The question here is which share of Be replaced by Mg gives Be5CdTe6 (P31m) a mean nearest-neighbour distance of 2.5006 Å, within 0.0100 Å, and we settled it with optPBE-vdW calculations in VASP. Calculations are available only at 0, 20, 60, 80 and 100 %, so the answer is limited to these settings.

The first run, at 20 %, gives 2.5259 Å. Since the value is too high and one run cannot tell which way to go, we checked 80 % as well and found 2.6769 Å. The value moved away from the target, and the next run was therefore at 0 %, on the opposite side. It gives 2.4944 Å. The target, 2.5006 Å, is thus reached within the tolerance after three runs, and the search ends.

A complete list of these runs, in the order in which they were made, is given in the table that follows.

| share replaced (%) | mean nearest-neighbour distance (Å) |
|---|---|
| 20 | 2.5259 |
| 80 | 2.6769 |
| 0 | 2.4944 |